Share of Al replaced by Si needed for a chosen density of states near the Fermi level in Al5CoNi4 (Cmmm)

For Al5CoNi4 (Cmmm), I need the share of Al replaced by Si that brings the density of states near the Fermi level to 0.429 states/eV per atom, within 0.007 states/eV per atom. The runs use LDA in FLEUR. I relaxed all crystal structures with PBEsol before these calculations. The available settings are 0, 40, 60, 80 and 100 %, and nothing in between.

I start at 100 %. It gives 0.361 states/eV per atom.
Since the first run sat at an extreme setting and gave too low a value, only one direction is left to search. The next run used 80 %. It gave 0.371 states/eV per atom.
Closer, not there yet. I continue to 40 % and get 0.427 states/eV per atom.
This is within tolerance: 0.427 states/eV per atom at 40 %, after three runs.